### Screening of crystals that contain indium for a target Young's modulus

Using VASP 6.6.1 and PBEsol, the Young's modulus of 11 crystals that contain indium is calculated one candidate at a time until a value of 165 GPa within 8 GPa is found.

The table below lists the mean nearest-neighbour distance of each candidate, taken from earlier calculations.

```
candidate	structure	mean nearest-neighbour distance (Å)
InB2N3	P3m1	1.62
AlGaIn2Sb4	R3m	2.70
AlInB2N4	R3m	1.68
YScAlInO6	R3	1.99
AlIn3Sb2P2	Cmm2	2.54
Y4In3Cu	Im-3m	3.17
HfInAg2	Heusler	2.89
In4AsP3	P3m1	2.56
Y2Sc4InN7	I4mm	2.22
Al2Ga2InP5	Imm2	2.38
AlGaIn4N6	P3m1	2.03
```

A trend is known from earlier results for crystals that contain indium: a larger mean nearest-neighbour distance mostly goes with a lower Young's modulus. It is applied here to guide the choice. A value of 82 GPa is calculated for the first candidate, Y4In3Cu. As the last value lies below the target, AlGaIn2Sb4, with a smaller mean nearest-neighbour distance of 2.70 Å, follows. It yields 61 GPa. A step away from the target is seen for AlGaIn2Sb4, against the rule of thumb. The mean nearest-neighbour distance is thus not all that matters. The search is resumed. A smaller mean nearest-neighbour distance is sought because the last value is too low. The candidate AlGaIn4N6 (2.03 Å) is taken and gives 168 GPa. This result is close enough to 165 GPa, and the crystal is taken as the one sought. In total, three runs were made.